### The pressure at which Se2C (P4_2/mnm) reaches a target band gap

We search for the pressure that sets the band gap of Se2C (P4_2/mnm) to 2.783 eV within 0.050 eV. Each run uses HSE06+D3 in VASP. Calculations are available only at 0, 1, 2 and 3 GPa.

The initial setting is 2 GPa. It yields 2.453 eV. This is below the target. We probe a second setting, 3 GPa, to find the trend. The result is 2.199 eV. A linear estimate places the target near 0.7 GPa. The closest available setting is 1 GPa. The run gives 2.787 eV. It matches 2.783 eV within the tolerance. The search ends after three runs.